Finding the biaxial strain in the (0001) plane that gives LaSb5O12 (R-3m) a chosen density

At which biaxial strain in the (0001) plane does the density of LaSb5O12 (R-3m) come to 6.03 g/cm³? The tolerance is 0.02 g/cm³. To answer this, I ran PBEsol calculations in Quantum ESPRESSO 7.5. The set of possible settings is -2.4, -1.2, 0, +1.2 and +2.4 %, and no others can be run.

A first run is made at 0 %. It gives 6.11 g/cm³. So far the result is too high. Since stretching a crystal usually lowers its density, the next setting should be +1.2 %. The run with +1.2 % gives 6.02 g/cm³.

This result is within the tolerance of the target. The search ends here. Interpolation between the runs suggests that 6.03 g/cm³ is reached exactly at about +1.07 %.